To determine the pressure at which MoSi2 (I4/mmm) attains a mean nearest-neighbour distance of 2.5639 Å, within 0.0020 Å, a series of PBEsol calculations was carried out in Quantum ESPRESSO. Only the settings 0, 4, 8 and 16 GPa can be examined, as the runs are restricted to these values.

The search begins at 0 GPa, where the value is 2.5856 Å. Because pressure usually brings the atoms closer together, a result that is too high points to the side of the range where 4 GPa lies, and the run at that setting gave 2.5749 Å. According to a linear estimate from the last two runs, the target lies near 8.1 GPa. At 8 GPa, the nearest setting available, the calculation yields 2.5648 Å. That result falls within the tolerance, which brought the search to an end.